Target: surface energy of 3.25 J/m² (tolerance 0.10 J/m²). Candidates: 15 films with (10-10) faces. Method: PBEsol, GPAW, one candidate per run. Earlier calculations give the following mean nearest-neighbour distance for each candidate.

\begin{tabular}{lrrr}
\hline
candidate & crystal structure & film & mean nearest-neighbour distance (Å) \\
\hline
Ta2NbC3(10-10) & P-3m1 & 5.4 Å & 2.040 \\
SiC(10-10) & NiAs type & 9.9 Å & 1.994 \\
Al3Pt2(10-10) & P-3m1 & 7.3 Å & 2.468 \\
V2C(10-10) & CdI2 type & 12.4 Å & 1.992 \\
Ti2CO(10-10) & R-3m & 5.2 Å & 1.956 \\
ZnSe(10-10) & wurtzite & 3.4 Å & 2.367 \\
CsCdBr3(10-10) & P6\_3/mmc & 13.2 Å & 2.939 \\
GeTe(10-10) & NiAs type & 18.4 Å & 2.881 \\
MoC(10-10) & NiAs type & 7.5 Å & 2.120 \\
HfGaCo(10-10) & P-62m & 11.9 Å & 2.500 \\
CsRbCl2(10-10) & P-3m1 & 4.0 Å & 3.145 \\
Ru(10-10) & hcp & 14.0 Å & 2.612 \\
Li3P(10-10) & P6\_3/mmc & 10.9 Å & 2.359 \\
ZnCu5(10-10) & P-3m1 & 6.6 Å & 2.470 \\
ZnS(10-10) & wurtzite & 6.6 Å & 2.243 \\
\hline
\end{tabular}

Earlier results for films with (10-10) faces show that those with a larger mean nearest-neighbour distance mostly have a lower surface energy. This guides the choice of candidates.

1. Candidate 1: Li3P(10-10), result 1.48 J/m².
2. The value is too low. Ti2CO(10-10), whose mean nearest-neighbour distance is smaller at 1.956 Å, is calculated next and gives 3.15 J/m².

This crystal is the one that was looked for.